The formation energy is calculated with PBEsol in the unnamed plane-wave code for one candidate at a time, until one of 11 crystals that contain aluminium gives -0.7373 eV/atom within 0.1000 eV/atom. Earlier calculations give the following values of volume per atom for the candidates.

| candidate | structure | volume per atom (Å³) |
|---|---|---|
| Al2CoNi | P4/mmm | 11.527 |
| Al2GaIn2Sb5 | R3m | 31.173 |
| LaScAl2O6 | P4/nbm | 10.132 |
| TaNbAl6 | P4/mmm | 15.619 |
| GaAlN2 | P-4m2 | 10.921 |
| LaAl2BiO6 | P4_2/mcm | 10.736 |
| Sc2AlIn3N6 | Cm | 14.103 |
| Th3Al2GaRh3 | Amm2 | 19.887 |
| Al2CdTe4 | P-42m | 31.648 |
| NbAl6W2 | C222 | 15.571 |
| AlGa2Ag3S6 | P31m | 18.203 |

Among crystals that contain aluminium, a larger volume per atom has mostly been found together with a higher formation energy in earlier calculations, and the search is guided accordingly. The search starts with TaNbAl6, for which -0.3773 eV/atom is obtained. Since the value is too high, Sc2AlIn3N6 is calculated next for its smaller volume per atom of 14.103 Å³. The result is -0.7638 eV/atom. This crystal is therefore the one that was sought, and the search ends.